Using PBEsol in VASP, we calculate the linear thermal expansion coefficient at 300 K of 14 crystals of space group Im-3m one at a time until one comes to 11.95 ×10⁻⁶/K, within 0.50 ×10⁻⁶/K. The following table summarises what earlier calculations tell us about the bulk modulus of each candidate.

| candidate | bulk modulus (GPa) |
|---|---|
| YSc3Ag4 | 86 |
| Y4CuIr3 | 127 |
| Sc3TiRu4 | 175 |
| Al4CoRu3 | 212 |
| ScAl3Ir4 | 229 |
| Mg4TlAg3 | 64 |
| Sc4Cu3Ru | 112 |
| Ti4BeRu3 | 207 |
| Y4Cd3Hg | 67 |
| Mg3CdAg4 | 79 |
| Al4RuOs3 | 247 |
| RuOs3Si4 | 307 |
| Li3ScPd4 | 97 |
| Ti4FeRe3 | 236 |

Previous results for crystals of space group Im-3m point to a simple trend, in which those with a higher bulk modulus mostly have a smaller linear thermal expansion coefficient at 300 K. The choice of candidates follows this trend.

The first candidate is RuOs3Si4, and its linear thermal expansion coefficient at 300 K comes out as 7.24 ×10⁻⁶/K.

Since this falls short, the next candidate should have a lower bulk modulus. We take Ti4FeRe3, with 236 GPa, and get 6.41 ×10⁻⁶/K.

The rule of thumb fails for Ti4FeRe3, whose result lies further from the target. So the bulk modulus is not all that counts. We continue. To bring the result up, we choose Y4CuIr3, whose bulk modulus is lower at 127 GPa. The calculation gives 9.43 ×10⁻⁶/K.

To bring the result up, we choose YSc3Ag4, whose bulk modulus is lower at 86 GPa. The calculation gives 14.31 ×10⁻⁶/K.

From the last two results, a straight line reaches the target at a bulk modulus of about 106 GPa. We take Sc4Cu3Ru (112 GPa), the nearest remaining candidate, and get 12.22 ×10⁻⁶/K.

This is the crystal we were looking for, and the search ends here.